At which biaxial strain in the (010) plane does the mean nearest-neighbour distance of AuSn4 (Ccce) come to 2.9014 Å, within 0.0010 Å? We answer this with r2SCAN calculations in VASP. Only the following settings can be computed: -0.75, 0, +0.75 and +1.5 %.

We start at 0 %. The result is 2.8923 Å.

The value so far is too low. We know that stretching a crystal usually moves its atoms apart. The next setting is therefore +0.75 %. It gives 2.9007 Å.

This is within the tolerance. The search ends.